At which strain along [010] under uniaxial stress does the mean nearest-neighbour distance of TiS3 (P2_1/m) come to 2.251 Å, within 0.001 Å? Calculations with PBE+D3(BJ) in VASP answer this. Runs are available only at the following settings: 0, +1.5, +3 and +4.5 %.

Starting at 0 %, the calculation gives 2.247 Å. At this point the value is too low. We know that stretching a crystal usually moves its atoms apart. Following that, the next choice is +3 %, and the result is 2.256 Å.

A straight line through the last two runs reaches the target at about +1.3 %. The nearest available setting is +1.5 %, which gives 2.252 Å. This is close enough to 2.251 Å, so no further runs are needed.